The mean nearest-neighbour distance of GeSn2Se3 (P-3m1) should reach 2.9566 Å within 0.0010 Å. The biaxial strain in the (0001) plane is varied to find the point. Method: rev-vdW-DF2, program: CP2K. Calculations can be done for -2.25, -1.5, -0.75 and 0 % and for no other settings.

At 0 %, the first calculation gives 2.9657 Å. Current value: too high. Since stretching a crystal usually moves its atoms apart, the search moves toward -1.5 %. The run at -1.5 % gives 2.9490 Å. A straight line through the last two runs reaches the target at about -0.82 %. The nearest available setting is -0.75 %. It gives 2.9573 Å. The value is within the tolerance. The target was 2.9566 Å. Runs made: three runs.